Setting the strain normal to the plane of AlBN2 (Pca2_1) with the biaxial strain in the (001) plane: a worked example

In this example we search for a value of the biaxial strain in the (001) plane. At that value, the strain normal to the plane of AlBN2 (Pca2_1) should be -1.152 %, give or take 0.200 %. We use r2SCAN in VASP 6.6.1 for every run. Keep in mind that only a few settings are available. They are -3, -1.5, +1.5 and +3 %.

Let us start with -3 %. The result is 2.326 %. The current value is too high. Here the physics helps, since a crystal that is stretched in a plane usually gets thinner across it. The next setting is therefore -1.5 %. It gives 1.185 %. The last two runs define a straight line. That line hits the target near +1.6 %. We run at +1.5 %, the nearest setting, and obtain -1.255 %. That is what we wanted. The target of -1.152 % is reached within the tolerance, and the search ends after three runs.